# Search for a target minimum direct gap among films that contain oxygen

Calculations with LDA in SIESTA 5.4.2 are used to identify, among 10 films that contain oxygen, a crystal with a minimum direct gap of 0.62 eV, within 0.10 eV. Candidates are taken one at a time. The mean nearest-neighbour distance of each candidate, known from earlier calculations, is listed in the following table.

```json
[
  {"candidate": "HfSO(001)", "crystal structure": "P2_13", "film": "5.6 Å", "mean nearest-neighbour distance (Å)": 2.0817},
  {"candidate": "Mg2ZnCdO4(001)", "crystal structure": "–", "film": "12 Å, Cd at the surface", "mean nearest-neighbour distance (Å)": 2.0912},
  {"candidate": "GeO2(0001)", "crystal structure": "P3_121", "film": "7.5 Å", "mean nearest-neighbour distance (Å)": 1.7681},
  {"candidate": "MgZnO2(110)", "crystal structure": "P4/mmm", "film": "10.6 Å", "mean nearest-neighbour distance (Å)": 2.0876},
  {"candidate": "K2PdO2(010)", "crystal structure": "Immm", "film": "7.9 Å", "mean nearest-neighbour distance (Å)": 2.1919},
  {"candidate": "Zr2SnO6(010)", "crystal structure": "–", "film": "8 Å, Sn at the surface", "mean nearest-neighbour distance (Å)": 2.0194},
  {"candidate": "SnO2(001)", "crystal structure": "rutile", "film": "6.4 Å", "mean nearest-neighbour distance (Å)": 1.9971},
  {"candidate": "MgGeO3(001)", "crystal structure": "Pnma", "film": "7.4 Å", "mean nearest-neighbour distance (Å)": 1.8994},
  {"candidate": "Hf3Si2O10(001)", "crystal structure": "–", "film": "8 Å, Si at the surface", "mean nearest-neighbour distance (Å)": 1.8194},
  {"candidate": "ZrHfO4(010)", "crystal structure": "Pc", "film": "5.0 Å", "mean nearest-neighbour distance (Å)": 1.9907}
]
```

In selecting candidates, use was made of the observation that films that contain oxygen with a larger mean nearest-neighbour distance mostly have a smaller minimum direct gap, according to earlier results. GeO2(0001) is calculated first and gives 2.71 eV. The value exceeds the target. The next candidate therefore has a larger mean nearest-neighbour distance: SnO2(001), at 1.9971 Å, which gives 0.63 eV. Its value lies within the tolerance, and it is thus the crystal sought.